Among 8 crystals that contain sulfur, which one comes to a band gap of 2.481 eV, within 0.100 eV? To find out, DD-PBE0 calculations are run in VASP, one crystal at a time. These values rest on structures relaxed earlier with r2SCAN+D3(BJ). For every candidate the mean atomic mass is known in advance. It is given in the table below.

| candidate | mean atomic mass (u) |
|---|---|
| SO2 (Aea2) | 21.35 |
| H16C11S2 (P-1) | 7.32 |
| WSeS (C2/m) | 98.29 |
| ZrHf3S8 (P-3m1) | 73.60 |
| ZrPt3S8 (P-3m1) | 77.75 |
| GeS2 (CdI2 type) | 45.58 |
| GaS (P6_3/mmc) | 50.89 |
| GeS2 (P3_121) | 45.58 |

Earlier results for crystals that contain sulfur show that those with a higher mean atomic mass mostly have a smaller band gap. This guides the choice of the next candidate. Candidate 1 is GeS2 (P3_121). The calculation gives 2.913 eV. The result is too high. We move to a crystal with a higher mean atomic mass, GaS (P6_3/mmc) (50.89 u), which gives 2.623 eV. Above the target. Next is ZrHf3S8, with a mean atomic mass of 73.60 u, which is higher. The calculation gives 1.717 eV. The runs are finished, with no crystal reaching the target. The search rule and the results collected so far suggest a mean atomic mass between 50.89 u and 73.60 u. Among the candidates not yet tried, none falls between these two values. The best result came from GaS (P6_3/mmc), at 2.623 eV.